**The pressure that brings HfTaNbN3 (Imm2) to a chosen lattice parameter b**

At what pressure does the lattice parameter b of HfTaNbN3 (Imm2) reach 4.3996 Å, within 0.0030 Å? Calculations with PET-OMat-S in UPET answer the question. The calculations could be run only at 0, 4, 8 and 16 GPa.

A first run at 0 GPa returns 4.4295 Å. The result is too high. Basic physics says that pressure usually shortens the lattice parameters. This makes 8 GPa the sensible next setting. It returns 4.3982 Å. This result is close enough to the target of 4.3996 Å. The search is over after two runs. By interpolation, the value would hit 4.3996 Å exactly at roughly 7.64 GPa.